Runs with PBEsol in FLEUR MaX-R8.1 are used to find the pressure at which HgS (rock salt) reaches a Fermi velocity of 6.02 ×10⁵ m/s. A deviation of up to 0.03 ×10⁵ m/s is accepted. All structures come from an earlier relaxation with PBE. The runs are limited to 0, 2, 4, 6 and 8 GPa.

We start at 0 GPa. The result is 5.36 ×10⁵ m/s. The first run at an extreme setting gave a value that was too low. This leaves settings on one side only. We therefore try 4 GPa. The result is 5.72 ×10⁵ m/s. By a linear estimate, the target lies at about 7.3 GPa. The next run is at 8 GPa, the nearest available setting. It yields 6.04 ×10⁵ m/s. With 6.04 ×10⁵ m/s at 8 GPa, the target is met after three runs.